Search over share of Cs replaced by Rb for a target mean nearest-neighbour distance of Cs4WSeO6 (P3)

At which share of Cs replaced by Rb does the mean nearest-neighbour distance of Cs4WSeO6 (P3) reach 2.152 Å, within 0.003 Å? Calculations with LDA in VASP 6.6.1 answer this. The available settings are limited to 0, 25, 50, 75 and 100 %.

A first calculation at 0 % yields 2.162 Å. The first run used a setting at one end of the range. Its value was too high. Only settings on one side remain. The next run uses 50 %. It gives 2.134 Å. A straight line through the last two runs reaches the target near 18 %. The nearest available setting is 25 %, which gives 2.150 Å. The result is close enough to the target. No further runs are needed.